## Choosing the strain along [010] under uniaxial stress that gives Mg10AlAs (Amm2) a wanted transverse strain

For Mg10AlAs (Amm2), where does the transverse strain hit -0.7 %, to within 0.1 %, as we vary the strain along [010] under uniaxial stress? We find out with PBEsol in VASP. We're limited here, because the only settings available for a run are -2.4, -1.2, +1.2 and +2.4 %.

Beginning at +1.2 %, the result is -0.3 %. What we have so far is too high. Physics helps here: a crystal that is stretched in one direction usually shrinks across it. Following that, the next setting is +2.4 %, and it gives -0.7 %. That result is within the tolerance, and the search ends.